The mean nearest-neighbour distance of Ca4SnPbO8 (P2/m) depends on the biaxial strain in the (100) plane. We look for the biaxial strain in the (100) plane that gives 2.1842 Å, within 0.0010 Å. For this we run PET-OMAD-S calculations in UPET. The calculations can be done only at -3, -2, -1 and 0 %.

We start at -2 %. The result is 2.1777 Å. The last result was too low. The next step follows from the fact that stretching a crystal usually moves its atoms apart. We therefore try 0 %. The run gives 2.1906 Å.

By a straight line through the last two points, the target lies at about -1.0 %. We run at -1 %, the nearest setting. This gives 2.1840 Å. This value is close enough to the target. No further runs are needed.